**Finding the biaxial strain in the (010) plane that gives ScInCu2O4 (C2/m) a target mean nearest-neighbour distance**

At which biaxial strain in the (010) plane does the mean nearest-neighbour distance of ScInCu2O4 (C2/m) reach 1.9089 Å, within 0.0030 Å? Calculations with SevenNet-l3i5 in SevenNet 0.13.0 answer this. Calculations are available only at the following settings: -4.5, -3, -1.5 and 0 %.

We start at 0 % and obtain 1.9265 Å.

The value so far is too high. Since stretching a crystal usually moves its atoms apart, the next run moves to -1.5 %, which gives 1.9082 Å.

The result is close enough to the target of 1.9089 Å, and the search stops here.

Between the runs, an interpolation places 1.9089 Å at about -1.44 %.